This search targets a volume per atom of 31.22 Å³, within 0.03 Å³, for Be4I5Br3 (P1), varying the biaxial strain in the (001) plane. All runs use PET-MAD-S 1.6+D3(BJ) in UPET 0.3.1. Calculations are available only at the following settings: -1.5, -1, -0.5 and 0 %.

The first run, at 0 %, gives 31.65 Å³.

It is known that stretching a crystal usually gives it more volume. As the value was too high, the search moved to -1 %, and the result was 31.23 Å³. The deviation from the target is within the tolerance. The search therefore ends.